## Finding the pressure that gives TiCoAs (half-Heusler) the wanted density

This page tracks a search: what pressure brings the density of TiCoAs (half-Heusler) to 7.263 g/cm³, to within 0.020 g/cm³? The calculations use PBEsol in GPAW 26.7.0. We pick the answer from 0, 2.5, 5 and 10 GPa, because those are the only settings we can run.

The first run, at 0 GPa, gives 7.080 g/cm³.

The current value is too low. Physics tells us that pressure raises the density. On that basis we pick 5 GPa next and get 7.266 g/cm³.

This lies within the tolerance, so the search stops here after two runs.

Interpolating between the runs, exactly 7.263 g/cm³ lies at about 4.92 GPa.